This workflow searches for the biaxial strain in its plane that brings the minimum direct gap of WTe2 (single layer) to 1.045 eV (tolerance 0.010 eV). Each run is a PBEsol calculation in GPAW. No intermediate settings are available, as runs are limited to -0.8, 0, +0.8 and +1.6 %.

The search begins with a run at 0 %. The result is 1.225 eV.

This is too high, and one run does not show which way to go, so a second run is made at +1.6 %. It gives 1.044 eV.

With this value inside the tolerance, the workflow finishes.

For reference, interpolating between runs places exactly 1.045 eV at around +1.591 %.